Finding the biaxial strain in the (0001) plane that gives GaBP2 (P3m1) its wanted mean nearest-neighbour distance

The aim is to find the biaxial strain in the (0001) plane at which GaBP2 (P3m1) attains a mean nearest-neighbour distance of 2.066 Å, to within 0.001 Å. Calculations with SevenNet-0 in SevenNet 0.13.0 provide the answer. Only the settings -1, 0, +1 and +2 % enter the calculations, so the answer must come from among them.

Starting at 0 %, we find 2.058 Å. The value so far is too low. Since stretching a crystal usually moves its atoms apart, the search moves to +1 %, which gives 2.067 Å.

This meets the target of 2.066 Å within the tolerance, so no further runs are needed. Between the runs, an interpolation places the exact value of 2.066 Å at about +0.89 %.